The question here is which of 15 crystals of three elements reaches a minimum direct gap of 2.7 eV, give or take 0.2 eV. We calculated the minimum direct gap one candidate at a time, using LDA in SIESTA.

Earlier calculations give us the volume per atom of each candidate, listed in the following table.

```
candidate,volume per atom (Å³)
LiYO2 (P6_3/mmc),14.544
KTaO2 (P6_3/mmc),11.964
Cd2HgF6 (Immm),12.816
Zn5HgSe6 (Pm),23.319
LiSi2N3 (Cmc2_1),9.526
LiZnF3 (Pnma),9.736
InTlI2 (P4/mmm),33.834
GaCuSe2 (I-42d),21.462
NaSbN2 (R-3m),12.486
AlIn4N5 (R3m),14.276
Ga4As3P (Amm2),21.851
HfTiO4 (P2_12_12),10.825
ScAl3O6 (R3),8.987
BaTiO3 (R3m),12.364
ScTaO4 (P2_1),10.471
```

Our choice was guided by earlier results for crystals of three elements, where those with a larger volume per atom mostly have a smaller minimum direct gap. For AlIn4N5, our first candidate, we get a minimum direct gap of 0.2 eV. That falls short of the target. Moving to a smaller volume per atom, we tried ScAl3O6 at 8.987 Å³, which gives 5.3 eV. Following a straight line through the last two points, the target should be at a volume per atom of roughly 11.683 Å³. KTaO2 (11.964 Å³) is the closest remaining candidate, and it gives 1.2 eV. A linear estimate based on the last two results gives a volume per atom of about 10.875 Å³. Of the remaining crystals, HfTiO4 is closest at 10.825 Å³, and its result is 2.8 eV. So this is the crystal we were looking for.